Question: at which pressure does the minimum direct gap of Sc3GaO6 (R-3) come to 6.223 eV, within 0.006 eV? I answer it with HSE06 calculations in the unnamed code. All structures had been relaxed with PBE first. I can only run the calculation at 0, 3, 6 and 12 GPa.

The first run, at 6 GPa, gives 6.311 eV. Too high. One run does not show which way to go, so I try 12 GPa. It gives 6.356 eV. The last step moved away from the target. So I try 3 GPa, on the other side. Result: 6.279 eV. A straight line through the last two runs reaches the target at about -3.5 GPa. The nearest setting available is 0 GPa, which gives 6.227 eV. This result is within the tolerance, so no further runs are needed.